PBEsol calculations with the unnamed plane-wave code locate the pressure giving NbO2 (I4_1/a) a density of 5.96 g/cm³ (tolerance 0.01 g/cm³). The accessible settings are restricted to 0, 1.5, 3 and 6 GPa.

A first calculation at 3 GPa yields 6.04 g/cm³. Because pressure raises the density, a value that is too high points to 0 GPa. It gives 5.96 g/cm³. This is within tolerance, and the search ends.